This search covers 11 films that contain silicon. The target density of states near the Fermi level is 0.28 states/eV per atom, with a tolerance of 0.03 states/eV per atom. One candidate at a time is calculated with LDA, using GPAW.

The mean nearest-neighbour distance of every candidate is known from earlier calculations. It is shown below.

| candidate | crystal structure | film | mean nearest-neighbour distance (Å) |
|---|---|---|---|
| ScCoSi(010) | Pnma | 5.9 Å | 2.3593 |
| HfSi(100) | Pnma | 10.2 Å | 2.5226 |
| Si2GeC(11-20) | R3m | 5.0 Å | 1.9831 |
| NbSiC2(10-10) | P6_3mc | 11.0 Å | 1.9041 |
| MoSi2(001) | I4/mmm | 3.9 Å | 2.4628 |
| SrSi(100) | Cmcm | 4.7 Å | 2.7031 |
| NiPdSiGe(010) | Pmn2_1 | 11.1 Å | 2.3355 |
| WMoSi4(110) | P4/mmm | 6.8 Å | 2.5261 |
| TiMoSi4(110) | F222 | 4.0 Å | 2.5161 |
| TiVSi4(001) | P2/c | 8.7 Å | 2.4255 |
| Pt2SiGe(100) | Pmn2_1 | 5.4 Å | 2.3924 |

For films that contain silicon, earlier results link mean nearest-neighbour distance and density of states near the Fermi level. When the mean nearest-neighbour distance is larger, the density of states near the Fermi level is mostly higher as well. This guides the search.

The first candidate is ScCoSi(010). Its density of states near the Fermi level comes out at 0.92 states/eV per atom. This is above the target. A smaller mean nearest-neighbour distance should help. Si2GeC(11-20) has a mean nearest-neighbour distance of 1.9831 Å, and its result is 0.30 states/eV per atom. This is within the tolerance of the target. This crystal is the one we were looking for.